Among 9 crystals that contain tellurium, one with a volume per atom of 15.1 Å³, within 0.5 Å³, was to be found. Candidates were calculated one at a time with PBE in the unnamed plane-wave code. For each candidate, the mean atomic mass, which was known beforehand, is given in the following table.

| candidate | structure | mean atomic mass (u) |
|---|---|---|
| CdTeO4 | P6/mmm | 50.7 |
| In2TeH2 | I4/mmm | 71.9 |
| PdSbTe | P4/nmm | 118.6 |
| Cd2TeO3 | P6/mmm | 66.7 |
| ZnBe2Te5 | P-4m2 | 90.2 |
| NbTe | P6/mmm | 110.3 |
| Be4TeSe3 | P4/mmm | 50.1 |
| Na3Te4 | P4/mmm | 82.8 |
| CdTe | CsCl type | 120.0 |

Among crystals that contain tellurium, earlier results indicate that the volume per atom is mostly larger where the mean atomic mass is higher. This served as a guide in the search. For NbTe, the first candidate, the volume per atom came out as 23.8 Å³. The result exceeded the target, and Cd2TeO3, whose mean atomic mass was 66.7 u, was chosen for its lower mean atomic mass. It gave 15.2 Å³. The target of 15.1 Å³ is met within the tolerance, so this crystal is the one that was sought.